**Searching among crystals that contain sulfur for a crystal with a target formation energy**

Which of 11 crystals that contain sulfur has a formation energy of -1.5736 eV/atom, within 0.0400 eV/atom? The formation energy is calculated for one candidate at a time with optB88-vdW in SIESTA. The following table lists the candidates with their mean atomic mass, which is known beforehand.

| candidate | structure | mean atomic mass (u) |
|---|---|---|
| Zn2SeS | F-43m | 60 |
| ZrSnS4 | P2/m | 56 |
| Pb2SeS | R-3m | 131 |
| Zn6Se5S | R3 | 68 |
| BaSrZn2S2O2 | Amm2 | 56 |
| SnSeS | P2/m | 77 |
| Rb2Pt3Se2S2 | Fmm2 | 109 |
| Zn2SeS | R3m | 60 |
| PbSO3 | P2_1/m | 57 |
| Li5AgSO2 | P4/mmm | 23 |
| Bi4TeSe2S3 | P2/m | 122 |

In earlier results for crystals that contain sulfur, those with a higher mean atomic mass mostly also had a higher formation energy. This trend is used to decide which candidate to try next.

The first candidate is Zn2SeS (F-43m), with a formation energy of -0.8852 eV/atom. The result lies above the target, which points to a lower mean atomic mass. The next candidate is Li5AgSO2, with 23 u, and it gives -1.5985 eV/atom. This crystal is the one that was looked for, so the search ends here.